Identifying a crystal with a given surface energy among films that contain sodium

We sought to identify which of 12 films that contain sodium has a surface energy of 0.24 J/m², to within 0.02 J/m², by calculating the surface energy of one candidate at a time with MACE-MPA-0 in MACE. The table below gives the mean nearest-neighbour distance of every candidate as known from previous calculations.

| candidate | crystal structure | film | mean nearest-neighbour distance (Å) |
|---|---|---|---|
| NaLuSeS(110) | I4_1md | 11.9 Å | 2.6776 |
| Na2LiGaAs2(110) | Cmce | 13.9 Å | 2.7011 |
| Na2TaNbO6(11-20) | R-3 | 11.0 Å | 1.9836 |
| NaTaO3(001) | Pnma | 10.9 Å | 2.0065 |
| NaTl(110) | CsCl type | 10.9 Å | 3.3576 |
| Na3Li3Sb2(11-20) | P3m1 | 7.6 Å | 2.9253 |
| NaCdSb(010) | Pnma | 9.4 Å | 2.9631 |
| Na3AlP2(001) | Ibam | 6.7 Å | 2.5619 |
| Na3Sb(0001) | P6_3/mmc | 19.1 Å | 3.1251 |
| Na3P(0001) | P6_3/mmc | 17.7 Å | 2.9055 |
| KNaTe(001) | Pnma | 9.2 Å | 3.1789 |
| NaLiY2Se4(010) | C2/m | 4.1 Å | 2.6444 |

For films that contain sodium, previous calculations indicate that those with a larger mean nearest-neighbour distance mostly have a lower surface energy, and the next candidate was chosen on this basis.

Na3Li3Sb2(11-20) was calculated first, with a surface energy of 0.35 J/m². To lower the value, a candidate with a larger mean nearest-neighbour distance was selected. Na3Sb(0001), with 3.1251 Å, gave 0.25 J/m². As the value lies within the tolerance, this is the crystal sought, found after two runs.